The task is to identify which of 8 sheets that contain phosphorus has an electron affinity of 4.09 eV, within 0.03 eV. The electron affinity is calculated for one candidate at a time with r2SCAN+rVV10 in VASP 6.6.1.

The candidates and their mean nearest-neighbour distance, as obtained in earlier calculations, are listed in the table below.

```
candidate                          form  mean nearest-neighbour distance (Å)
PbPTe3                     single layer                                 2.58
CoPS3                          2 layers                                 2.15
MgSnP2S6                   single layer                                 2.18
AgBiP2Se6                      2 layers                                 2.33
BP         turned 180°, B over a hollow                                 1.85
SnPS3                          3 layers                                 2.20
MnPS3                      single layer                                 2.14
CrPS4                      single layer                                 2.10
```

For sheets that contain phosphorus, earlier results indicate that the electron affinity is mostly smaller where the mean nearest-neighbour distance is larger. This trend is used to select the next candidate.

1. The initial candidate is BP, which gives 4.24 eV.
2. The result lies above the target, so MnPS3 is taken next because of its larger mean nearest-neighbour distance of 2.14 Å. It gives 4.85 eV.
3. Contrary to the rule of thumb, the result for MnPS3 is further from the target than before. This shows that the mean nearest-neighbour distance is not all that matters, and the search goes on. With the result too high, a candidate with a larger mean nearest-neighbour distance is selected, namely PbPTe3 at 2.58 Å. It yields 4.02 eV.
4. To raise the result, the next crystal has a smaller mean nearest-neighbour distance: SnPS3, at 2.20 Å. Its calculation gives 4.10 eV.

This crystal matches the target of 4.09 eV within the tolerance. The search ends after four runs.